In this section, the pressure was sought at which the volume per atom of BaAl4 (I4/mmm) reached 22.702 Å³ to within 0.100 Å³. The runs were made with optB86b-vdW in VASP 6.6.1. No settings other than 0, 2, 4 and 6 GPa could be used for the runs.

Starting at 0 GPa, the calculation gave 23.491 Å³. The current result was too high. As pressure lowers the volume per atom, the setting was moved to 4 GPa, where the value came out at 21.983 Å³.

A straight line through the two most recent runs met the target at roughly 2.1 GPa. Since 2 GPa was the nearest available setting, it was taken next. It gave 22.678 Å³. The result was therefore close enough to the target of 22.702 Å³, and no further runs were made.